Which strain along [0001] under uniaxial stress brings the mean nearest-neighbour distance of GeS (R3m) to 2.569 Å within 0.002 Å? PBEsol runs in GPAW decide it. The settings are limited to -2, -1, 0, +1 and +2 %.

Beginning at 0 %: 2.566 Å. The value is below target. One run does not show which way to go, so -2 % is tried next, giving 2.585 Å.

Between -2 % and 0 % the target is crossed. Next -1 %, giving 2.574 Å. The search ends with no setting in tolerance. The results for the neighbouring settings -1 % and 0 % bracket the target of 2.569 Å. 0 % comes closest, at 2.566 Å. Interpolating linearly between them gives about -0.4 %.